Finding the strain along [010] under uniaxial stress that gives GeSnF8 (C2/m) the wanted mean nearest-neighbour distance

At which strain along [010] under uniaxial stress does the mean nearest-neighbour distance of GeSnF8 (C2/m) reach 1.8608 Å, within 0.0005 Å? We answered this with calculations using PBE+D3(BJ) in Quantum ESPRESSO. The available runs are restricted to -1, 0, +1 and +2 %, and intermediate settings were not computed.

Starting at +2 %, we obtain 1.8644 Å. It is known that stretching a crystal usually moves its atoms apart. As the value so far is too high, the search turned to +1 %, where the result was 1.8611 Å. With this the target of 1.8608 Å is met within the tolerance, and the search is complete.